## Setting share of Ti replaced by Sn to reach a given distance to the site's neighbours in TiSe (Pnma)

At which share of Ti replaced by Sn does TiSe (Pnma) have a distance to the site's neighbours of 2.981 Å, within 0.010 Å? To be answered by PBEsol calculations in the unnamed code. Runs are available only at 0, 6.25, 12.5 and 25 %.

Start at 6.25 %. Result: 2.831 Å. Below target, direction unknown from one point. Second run at 25 % gives 2.978 Å. That meets the tolerance. No further runs needed.